# A search among crystals that contain tin for a given density of states near the Fermi level

The aim of this search is to find which of 15 crystals that contain tin has a density of states near the Fermi level of 0.18 states/eV per atom, within 0.02 states/eV per atom. The density of states near the Fermi level is calculated for one candidate at a time with PBE+D3(BJ) in Quantum ESPRESSO.

The mean atomic mass of each candidate is already known and is listed in the following table.

| candidate | structure | mean atomic mass (u) |
|---|---|---|
| SnTeS | P3m1 | 92.8 |
| SnC7 | P-6m2 | 25.3 |
| Sn2TeSeS2 | P3m1 | 84.7 |
| SnSbF | P-6m2 | 86.5 |
| SnAs | rock salt | 96.8 |
| Al4SnC2 | R3m | 35.8 |
| Sn2Pb2Se3S3 | C2/m | 98.5 |
| MgSnI2O2 | Pmm2 | 71.5 |
| GeSn2Pb | Pmm2 | 129.3 |
| SnO | P4/nmm | 67.4 |
| HgSnF6 | P4/mmm | 54.2 |
| AuSn4 | Ccce | 134.4 |
| AuSn | NiAs type | 157.8 |
| CdSn3O4 | Amm2 | 66.6 |
| SnSb2P2I2 | R3m | 96.9 |

Earlier results for crystals that contain tin show that those with a higher mean atomic mass mostly have a higher density of states near the Fermi level, and this guides the choice of candidates. The search started from AuSn4, for which the calculated density of states near the Fermi level is 0.43 states/eV per atom. The last result is too high, so a crystal with a lower mean atomic mass was taken next: Sn2TeSeS2, with a mean atomic mass of 84.7 u. It gave 0.24 states/eV per atom. The last two results, taken on a straight line, point to a mean atomic mass of approximately 69.0 u. This is best matched among the remaining crystals by SnO, with 67.4 u. The result was 0.04 states/eV per atom. As the value is too low, the search moved to a higher mean atomic mass, taking MgSnI2O2 (71.5 u). The outcome was 0.19 states/eV per atom. This identifies the crystal sought, and no further candidates need to be examined.